Among 13 crystals that contain sulfur, we look for a band gap of 6.0 eV, within 0.1 eV, and run LDA in VASP 6.6.1 on one candidate at a time. Before these calculations, we relax the crystal structures with r2SCAN.

Each candidate comes with a known mean atomic mass, listed below.

```
candidate          mean atomic mass (u)
Cd6SeS5 (Cm)                         76
CaMg2ZnCd2S6 (Cm)                    48
HfSiS4 (I4_1/amd)                    56
Hg2PbS3 (P-3m1)                     117
CaSO4 (Cmcm)                         23
LaCS (C2/m)                          61
Sn4TeSe2S5 (Cm)                      77
CuAg2C3S3N3 (Cm)                     38
In2S3 (C2/m)                         65
Nb6C5S (P-31m)                       54
TiWS4 (Imma)                         60
MgHg2S3 (Imm2)                       87
Cu6SeS5 (Cm)                         52
```

Earlier work on crystals that contain sulfur shows the band gap mostly falling as the mean atomic mass rises, so candidates with a higher mean atomic mass are expected to have a smaller band gap.

The search starts with CuAg2C3S3N3 and yields 1.8 eV. The result falls short of the target. We therefore pick CaSO4, whose mean atomic mass is lower at 23 u, and obtain 5.9 eV. This crystal meets 6.0 eV, and the search concludes.